Aim: find the biaxial strain in the (001) plane at which MgNb3 (Pm-3n) has a volume per atom of 18.048 Å³ (tolerance 0.010 Å³). Method: PBEsol, run in GPAW. The available settings are -1, 0, +1 and +2 %. No runs are possible between or beyond them.

First run at 0 %: 17.823 Å³.

+2 % next, because the value is too low and stretching a crystal usually gives it more volume. Result: 18.053 Å³.

Inside the tolerance, so search finished. Total: two runs.